Search over 11 crystals that contain nitrogen for a band gap of 0.9 eV, to within 0.1 eV. Calculations: LDA (VWN) in FLEUR MaX-R8.1, one crystal at a time. Structures were relaxed beforehand with r2SCAN.

Candidates with their known mean atomic mass:

```json
[
  {"candidate": "Ti2N2O", "structure": "I4/mmm", "mean atomic mass (u)": 27.95},
  {"candidate": "Hf2CN", "structure": "Pnnm", "mean atomic mass (u)": 95.75},
  {"candidate": "Sc3InN4", "structure": "P-43m", "mean atomic mass (u)": 38.21},
  {"candidate": "ScGaN2", "structure": "P4/nmm", "mean atomic mass (u)": 35.67},
  {"candidate": "Sc2AlIn3N6", "structure": "Amm2", "mean atomic mass (u)": 45.45},
  {"candidate": "NbW2CN2", "structure": "Amm2", "mean atomic mass (u)": 83.44},
  {"candidate": "B4PN3", "structure": "Pm", "mean atomic mass (u)": 14.53},
  {"candidate": "HfGe5N8", "structure": "R-3m", "mean atomic mass (u)": 46.69},
  {"candidate": "CN", "structure": "Pnnm", "mean atomic mass (u)": 13.01},
  {"candidate": "Al2PN", "structure": "R3m", "mean atomic mass (u)": 24.74},
  {"candidate": "HfTi3N4", "structure": "C2/m", "mean atomic mass (u)": 47.26}
]
```

Earlier results for crystals that contain nitrogen show that those with a higher mean atomic mass mostly have a smaller band gap. Used this to choose the next candidate.

For NbW2CN2, taken first, the calculated band gap is 0.0 eV. The value is too low, so the next pick has a lower mean atomic mass. HfTi3N4, with 47.26 u, gives 0.0 eV. Too low, so next a crystal with a lower mean atomic mass: Ti2N2O (mean atomic mass 27.95 u), which gives 0.5 eV. Result below target. Next candidate B4PN3, whose mean atomic mass of 14.53 u is lower. It gives 0.9 eV. This crystal meets the target of 0.9 eV. Search ended after four runs.